Calculations with HSE06 in VASP 6.6.1 are used to search 13 crystals of space group P1 for one whose band gap comes to 6.67 eV, allowing a deviation of 0.20 eV, with one candidate calculated at a time. Structural relaxation had been performed earlier with PBEsol, and the resulting crystal structures were used as they were. Already known for each candidate is the mean atomic mass, which the following table lists.

<table>
<tr><th>candidate</th><th>mean atomic mass (u)</th></tr>
<tr><td>Ru2Os2GeSn3</td><td>126.4</td></tr>
<tr><td>Li2SnS2O</td><td>35.5</td></tr>
<tr><td>HfSiGeO6</td><td>41.7</td></tr>
<tr><td>ScInSiSnO7</td><td>38.1</td></tr>
<tr><td>HfSnSe3S</td><td>94.4</td></tr>
<tr><td>Mg4Si2GeSnO12</td><td>26.8</td></tr>
<tr><td>NaLi3B4O8</td><td>13.4</td></tr>
<tr><td>La8Se3S5O4</td><td>78.6</td></tr>
<tr><td>Cd2GeSnP4</td><td>67.5</td></tr>
<tr><td>SiGe3N4O2</td><td>33.4</td></tr>
<tr><td>Y2TaNbO8</td><td>48.3</td></tr>
<tr><td>ScInSiGeO7</td><td>33.9</td></tr>
<tr><td>Fe4Sb3AsS4</td><td>66.0</td></tr>
</table>

For crystals of space group P1, earlier results indicate that a higher mean atomic mass mostly comes with a smaller band gap. This relation is used to direct the search. For the first candidate, Mg4Si2GeSnO12, the result is 4.65 eV. This falls short of the target, and the search therefore turns to a crystal with a lower mean atomic mass, namely NaLi3B4O8 (13.4 u). Its result is 6.69 eV. This crystal thus meets the target of 6.67 eV, which concludes the search.